We look for a crystal among 8 crystals of space group Pm with a density of 4.6 g/cm³, to within 0.1 g/cm³. Each run covers one candidate, with PET-OMAD-S+D3(BJ) in UPET. The candidates and their known mean atomic masses are listed below.

```
candidate   mean atomic mass (u)
Si5GeN8                       23
ScAl7N8                       22
CrMoO6                        30
Al3GaAs2P2                    45
ScNbP2Br2                     60
HfMoO5                        51
AlGaIn2N4                     48
AlGa2In3P6                    58
```

Among crystals of space group Pm, a higher mean atomic mass has mostly gone with a higher density in earlier results, and the choice follows this.

1. We start with AlGa2In3P6. Its density comes out as 4.4 g/cm³.
2. Too low. We move to a higher mean atomic mass and take ScNbP2Br2 (60 u), which gives 4.6 g/cm³.

This crystal fits the target within tolerance, so the search stops here.